Target: a volume per atom of 21.3 Å³, with a tolerance of 0.3 Å³. Candidates: 11 crystals of space group I-4 that contain phosphorus. Each is calculated in turn with r2SCAN+D3(BJ)-ATM in the unnamed plane-wave code.

For each candidate, the mean atomic mass is known in advance:

| candidate | mean atomic mass (u) |
|---|---|
| Mg2SiGeP4 | 34.2 |
| Ga4SbAsP2 | 67.2 |
| MgCdSi2P4 | 39.6 |
| CaCdSn2P4 | 64.2 |
| Zn2SiGeP4 | 44.4 |
| Mg2VGaP4 | 36.6 |
| MgZnSiGeP4 | 39.3 |
| MgCdSn2P4 | 62.3 |
| SrCdSn2P4 | 70.2 |
| Ag2AsPN4 | 47.2 |
| In5As4P | 90.5 |

Earlier results for crystals of space group I-4 that contain phosphorus point to a trend. A higher mean atomic mass mostly comes with a larger volume per atom, so we pick candidates accordingly.

The calculation for Mg2VGaP4, our first candidate, gives a volume per atom of 21.8 Å³.

The value is above the target. A lower mean atomic mass is therefore sought, and Mg2SiGeP4 (34.2 u) is calculated next, giving 21.2 Å³.

The result is close enough to 21.3 Å³, so we have found the crystal we were after.